Finding the share of In replaced by Al at which In (I4/mmm) reaches a target basal-plane product of resistivity and mean free path

We want a basal-plane product of resistivity and mean free path of 5.099 ×10⁻¹⁶ Ω m² for In (I4/mmm), within 0.070 ×10⁻¹⁶ Ω m². The setting to change is the share of In replaced by Al. All runs are PBEsol calculations in VASP 6.6.1. Only a fixed set of settings can be used. These are 0, 25, 50, 75 and 100 %.

Our first calculation is at 0 %. It yields 6.580 ×10⁻¹⁶ Ω m². We started at an extreme setting. The value there is too high. This leaves settings on one side only. Next comes 25 %, with a result of 6.494 ×10⁻¹⁶ Ω m².

Still not there. We continue in the same direction to 50 %, which gives 6.162 ×10⁻¹⁶ Ω m². This is closer, but still short of the target. The next run is at 100 %, further on. The result is 5.099 ×10⁻¹⁶ Ω m². It is within the tolerance. So four runs were enough to reach the target.